Problem: determine the biaxial strain in the (001) plane that gives CsHgF3 (cubic perovskite) a volume per atom of 19.498 Å³ ± 0.030 Å³. Method: PET-MAD-S 1.6, as run in UPET 0.3.1. The admissible settings are -1, 0, +1 and +2 %, and no values between them are computed.

The search starts at 0 %. The result there is 19.294 Å³. The current value is too low, and stretching a crystal usually gives it more volume. Accordingly, +2 % is chosen next. It gives 19.737 Å³. A linear estimate gives about +0.9 %. The next run uses the nearest available setting, +1 %, and yields 19.506 Å³. This meets the target of 19.498 Å³ within the tolerance. The search is complete.

The table that follows summarizes every run above, ordered as performed.

| strain (%) | volume per atom (Å³) |
|---|---|
| 0 | 19.294 |
| 2 | 19.737 |
| 1 | 19.506 |